Which of 9 crystals of space group P3m1 has a Fermi velocity of 3.6 ×10⁵ m/s, within 0.1 ×10⁵ m/s? We calculate the Fermi velocity candidate by candidate with PBE in GPAW.

The following table gives the volume per atom of the candidates, as obtained in earlier calculations.

```
candidate  volume per atom (Å³)
MnCdPI                   23.701
TaSiC2                   12.443
TiAl2Ag                  16.817
Co2NiIr                  12.153
MnCuSe2                  22.654
ZnSiP2                   19.615
InAgSn                   23.841
GaCuSe2                  23.114
Mn2TeO                   19.178
```

The choice follows a trend seen in earlier results for crystals of space group P3m1. Those with a larger volume per atom mostly also have a higher Fermi velocity.

We begin with TaSiC2 and find 3.2 ×10⁵ m/s.

Since the result is too low, we go to a larger volume per atom: TiAl2Ag, at 16.817 Å³, gives 2.3 ×10⁵ m/s.

Against the rule of thumb, TiAl2Ag takes us further from the target, so the volume per atom alone does not decide. The search goes on. To raise the result, we pick ZnSiP2, whose volume per atom is larger at 19.615 Å³. The calculation gives 3.4 ×10⁵ m/s.

Too low. Next comes MnCuSe2, with a larger volume per atom of 22.654 Å³. We obtain 3.6 ×10⁵ m/s.

That is within the tolerance, so the search has found its crystal.